We sought the biaxial strain in the (001) plane at which the density of CaMnFeP2 (I-4m2) reaches 5.042 g/cm³ within 0.010 g/cm³, using PBEsol calculations in VASP. Calculations are available only at the following settings: -2, -1, 0, +1 and +2 %.

The search started at +2 % with a result of 4.882 g/cm³. It is known that stretching a crystal usually lowers its density. As the value so far was too low, the search moved to 0 %, where the result was 4.993 g/cm³. From a linear estimate based on the last two runs, the target should be reached near -0.9 %. The run at -1 %, the nearest available setting, gives 5.042 g/cm³. The result is within the tolerance, so no further runs were required.